This section determines the share of Na replaced by Cs for which NaCl (rock salt) attains a shear modulus of 6.7 GPa, to within 0.2 GPa, using PBEsol calculations in Quantum ESPRESSO 7.5. Only the settings 0, 25, 75 and 100 % are available for the runs.

The first calculation, at 75 %, gives 7.2 GPa. The result so far is too high, but with only one point the direction of change is not yet known. A second run at 25 % gives 9.7 GPa. This moved away from the target, and the search therefore turns to the other side, to 100 %, where the result is 6.7 GPa. This is close enough to the target to end the search, which took three runs in total.

All runs described in this section appear in the following table, listed in the sequence in which they were made.

```
share replaced (%)  shear modulus (GPa)
75                                  7.2
25                                  9.7
100                                 6.7
```